This search targets a mean nearest-neighbour distance of 2.0740 Å, within 0.0010 Å, for SrCaTi2O6 (Cmcm), varying the biaxial strain in the (001) plane. All runs use CHGNet 0.3.0+D3(BJ) in the chgnet package. Runs can be performed at -1, 0, +1 and +2 %, and at no other setting.

Starting at 0 %, the calculation returns 2.0658 Å. It is known that stretching a crystal usually moves its atoms apart. As the value was too low, the search moved to +1 %, and the result was 2.0747 Å. The deviation from the target is within the tolerance. The search therefore ends.